Calculations with PBEsol in the unnamed plane-wave code are used to find the share of Cr replaced by V for which Cr3Ge (Pm-3n) attains a lattice parameter a of 4.5285 Å, to within 0.0010 Å. The settings considered here are restricted to 0, 4.17, 8.33 and 16.67 %.

The search is begun at 16.67 %, where 4.5531 Å is found. The first calculation used the setting at one end of the range and gave a value above the target. The search was accordingly restricted to the remaining side, where 8.33 % yielded 4.5406 Å. A linear estimate from the last two runs places the target near 0.3 %. The closest setting available is 0 %, and it yields 4.5284 Å. This lies within the tolerance, and the search was concluded after three runs.

A complete list of the runs, arranged chronologically, is given in the following table.

```
share replaced (%),a (Å)
16.67,4.5531
8.33,4.5406
0,4.5284
```